The aim is to find the biaxial strain in the (010) plane at which the density of Si2N2O (Cmc2_1) reaches 2.845 g/cm³, within 0.010 g/cm³. Calculations with PBEsol in VASP answer this. The calculations are available only at the following settings: -3.6, -2.4, -1.2 and 0 %.

At 0 %, the result is 2.773 g/cm³. The last result was too low. The correction follows from the fact that stretching a crystal usually lowers its density. The next run was made at −1.2 %. This gave 2.825 g/cm³. The target has not yet been reached in this direction. Continuing to −2.4 % gives 2.881 g/cm³. The target of 2.845 g/cm³ lies between the results for −2.4 % and −1.2 %. These two settings are neighbours among those available. Neither result lies within the tolerance. The closer of the two is −1.2 %, with 2.825 g/cm³. A straight line between the two results reaches the target at about −1.6 %.